Tuning the transverse strain of WMoN2 (Imm2) by varying the strain along [100] under uniaxial stress

Search over strain along [100] under uniaxial stress for WMoN2 (Imm2), target transverse strain 0.3 % within 0.1 %, using r2SCAN in VASP. Runs are possible only at -2, -1, +1 and +2 %.

The first setting, -2 %, gives 0.5 %. A crystal that is stretched in one direction usually shrinks across it. With the value too high, this points to +1 %, which gives -0.2 %. A straight line through the last two results points to about -1.1 %. -1 % is the nearest setting and gives 0.2 %. This lies within tolerance. No further runs are needed.